A degree of spin polarisation near the Fermi level of 66 %, within 2 %, is looked for among 9 crystals of space group R-3m. Candidates are calculated singly with PBE in CP2K. From earlier calculations, the following values of volume per atom are available for the candidates:

| candidate | volume per atom (Å³) |
|---|---|
| HfVO4 | 9.9 |
| LiNiO2 | 8.6 |
| HfVS4 | 18.4 |
| NaNiO2 | 10.2 |
| NiCu | 11.4 |
| MgCuO2 | 9.9 |
| NiAg | 14.5 |
| Ni2H | 7.9 |
| Mn2TeS | 20.4 |

Among crystals of space group R-3m, a larger volume per atom has mostly been found together with a lower degree of spin polarisation near the Fermi level in earlier results. The choice of the next candidate was guided by this. NiAg is calculated first, and its degree of spin polarisation near the Fermi level comes out as 58 %. Since the value is too low, a smaller volume per atom is looked for. NiCu (11.4 Å³) is chosen and gives 66 %. Since the result lies within the tolerance of the target, the search among the crystals is ended here, after two runs.